Here's the question. At what strain along [11-20] under uniaxial stress does the transverse strain of TiVN2 (R-3m) reach 0.35 %, within 0.06 %? We answer it with PBEsol calculations in VASP. The choices are -2.4, -1.2, +1.2 and +2.4 %. Those are the only settings we can run.

At -2.4 %, the result is 0.64 %. That's our starting point. Right now we are too high. Here is the physics: a crystal that is stretched in one direction usually shrinks across it. That points to -1.2 %. The result is 0.32 %. This one is within the tolerance. So we are finished. It took two runs. For exactly 0.35 %, interpolation between the runs gives about -1.31 %.